The band gap of crystals that contain lutetium: looking for a target value

The question in this section is which of 10 crystals that contain lutetium has a band gap of 4.0 eV, to within 0.1 eV. The band gap was calculated one candidate at a time with RPBE in SIESTA. Prior to the calculations reported here, each structure was relaxed with PBEsol.

The mean atomic mass was already available for all the candidates and is listed below.

| candidate | structure | mean atomic mass (u) |
|---|---|---|
| LaLuY2O6 | P3m1 | 58.77 |
| LaLuAl2O6 | R32 | 46.38 |
| Lu4S3O3 | Pm | 84.41 |
| Lu2Y2S3O3 | Pm | 67.19 |
| LuSbAs | C2 | 123.88 |
| LaLuO3 | P2_1/m | 72.38 |
| LuAlO3 | P-3m1 | 49.99 |
| Lu3YS3O3 | Pm | 75.80 |
| LaLuO3 | P-3m1 | 72.38 |
| LuScO3 | P-3m1 | 53.58 |

In earlier results for crystals that contain lutetium, the mean atomic mass and the band gap mostly move in opposite directions, with a higher mean atomic mass going with a smaller band gap, and this guided the choice. The calculation for LaLuAl2O6, the first candidate, gives 5.0 eV. Since the result is too high, I moved to LaLuY2O6, whose mean atomic mass is higher at 58.77 u, and this gives 4.0 eV. This is within the tolerance, so this crystal is the one that was being looked for.